**Screening crystals that contain sulfur for a required effective electron mass**

Using r2SCAN+rVV10 in VASP, we calculate the effective electron mass of 11 crystals that contain sulfur one by one until we find a value within 0.02 mₑ of 0.57 mₑ. Structural relaxation was done separately, with PBE, ahead of the calculations reported here.

Earlier calculations give the following values of band gap for the candidates:

| candidate | band gap (eV) |
|---|---|
| Zr3HfS8 (P-42m) | 1.244 |
| CsLiH4SO5 (Cm) | 4.828 |
| Cd2TeS (Cm) | 0.807 |
| SrScCuS3 (Cmcm) | 1.171 |
| Mg3TeSeS (P3m1) | 1.926 |
| HgPbS2 (R-3m) | 0.315 |
| Ca3Se2S (P-6m2) | 2.615 |
| CdPb3Te3S (Pmm2) | 0.570 |
| SrLuCuS3 (Cmcm) | 1.571 |
| SiSn3S8 (C2) | 1.975 |
| ZnPbS2 (R-3m) | 0.438 |

Earlier results for crystals that contain sulfur show that those with a larger band gap mostly have a larger effective electron mass. We use this to guide the choice of the next candidate.

First up is Mg3TeSeS, with a calculated effective electron mass of 0.23 mₑ.

The result falls short, so we pick Ca3Se2S, with a larger band gap of 2.615 eV. Its result is 0.57 mₑ.

This crystal falls within the tolerance of the target, so the search ends with it.